## Which of the films with (001) faces that contain oxygen has the wanted ionisation energy

Among 12 films with (001) faces that contain oxygen, a crystal with an ionisation energy of 5.298 eV, within 0.100 eV, is sought. Each ionisation energy comes from a PBEsol calculation in CP2K, done one candidate after another.

Earlier calculations give the band gap for each candidate, as listed below.

| candidate | crystal structure | film | band gap (eV) |
|---|---|---|---|
| LaBiO4(001) | – | 10 Å, O at the surface | 0.49 |
| MgWO4(001) | P2/c | 4.9 Å | 4.40 |
| BaSrSnO4(001) | – | 13 Å, Sr at the surface | 2.45 |
| ScTaO4(001) | P2/c | 5.1 Å | 2.93 |
| LiInO2(001) | I4_1/amd | 7.0 Å | 0.90 |
| LaTaO4(001) | P2_1/c | 11.5 Å | 3.91 |
| TiO2(001) | P4_2/mnm | 4.4 Å | 1.41 |
| ZrSiO4(001) | I4_1/a | 10.5 Å | 4.02 |
| Ba2CuP2O8(001) | – | 13 Å, O at the surface | 1.53 |
| Hf3TiO8(001) | Immm | 10.0 Å | 1.59 |
| NaLiV2O6(001) | C2/c | 10.7 Å | 3.07 |
| Sr2TiO4(001) | I4/mmm | 6.3 Å | 1.93 |

The choice is guided by earlier results for films with (001) faces that contain oxygen: those with a larger band gap mostly have a higher ionisation energy. For the first candidate, Ba2CuP2O8(001), the result is 5.564 eV. Since the result is too high, TiO2(001) is chosen for its smaller band gap (1.41 eV). It gives 5.355 eV. That value lies within the tolerance, and the search among crystals ends here after two runs.